Screening crystals of space group R3m for a given effective hole mass

The question is which of 12 crystals of space group R3m has an effective hole mass of 0.5 mₑ, within 0.1 mₑ. The effective hole mass was calculated for one candidate at a time, with PBE in VASP 6.6.1. The minimum direct gap of each candidate is known from earlier calculations and is listed below.

```
candidate    minimum direct gap (eV)
Zn6HgTe7                        0.36
Zn2Al2CdO6                      0.73
Zn4CdS5                         1.51
Al3Ga4As4P3                     0.95
LuTlSeS                         2.15
Zn5Te3Se2                       0.49
ZrSi3O8                         4.52
TiSiC2                          1.38
Zr2NiPtSn2                      1.04
Be3HgTe2S2                      0.85
InBSbP                          0.52
Mg2Zn3Se5                       1.46
```

For crystals of space group R3m, previous results indicate that the minimum direct gap and the effective hole mass tend to rise together: where the minimum direct gap is larger, the effective hole mass is mostly larger as well. This informs the order of candidates.

The calculation for Al3Ga4As4P3, the first candidate, gives 0.2 mₑ. That is too low, so the next candidate should have a larger minimum direct gap: Zn4CdS5, at 1.51 eV. It gave 0.5 mₑ. That matches the target of 0.5 mₑ, so this crystal is the one looked for.